Finding the strain along [001] under uniaxial stress at which ZnSe (zinc blende) reaches a target uniaxial stress

Using WC in Quantum ESPRESSO, we searched for the strain along [001] under uniaxial stress at which the uniaxial stress of ZnSe (zinc blende) equalled 0.9 GPa within 0.1 GPa. Only -2, -1, +1 and +2 % were open to calculation, so the answer had to be chosen from among these values.

We began at -2 % and obtained -1.0 GPa. At this stage the value was too low. It is known that more stretching needs more tensile stress. The search therefore continued with +1 %, and the result was 0.4 GPa.

Drawing a straight line through the last two results, we estimated the target at about +2.1 %. We ran at +2 %, the nearest available setting, and obtained 0.9 GPa. The value was within the tolerance of the target, which ended the search.